Among 9 crystals of space group R3m that contain nitrogen, we search for one whose elastic constant C44 is 25 GPa within 5 GPa. The candidates are calculated one by one with PET-MAD-S 1.6, using UPET.

For each candidate, the formation energy from earlier calculations is listed here.

| candidate | formation energy (eV/atom) |
|---|---|
| Zr4HfCN4 | -1.817 |
| TiNb4C2N3 | -1.106 |
| HfNb4C2N3 | -1.129 |
| TaNb3VN5 | -1.114 |
| Ga3InSb2N2 | 0.107 |
| ZrNb4C2N3 | -1.114 |
| InBPN | -0.279 |
| Al5As2P2N | -0.614 |
| Ga4P3N | -0.372 |

In crystals of space group R3m that contain nitrogen, as earlier results show, the elastic constant C44 mostly decreases as the formation energy becomes higher. This served as our guide in the search.

1. The first candidate is Ga4P3N, and its elastic constant C44 comes out as 51 GPa.
2. Too high, so we move to a higher formation energy. The candidate InBPN has -0.279 eV/atom and gives 30 GPa.

This is within the tolerance of the target value, so this crystal is the one we wanted and no further candidates need to be checked.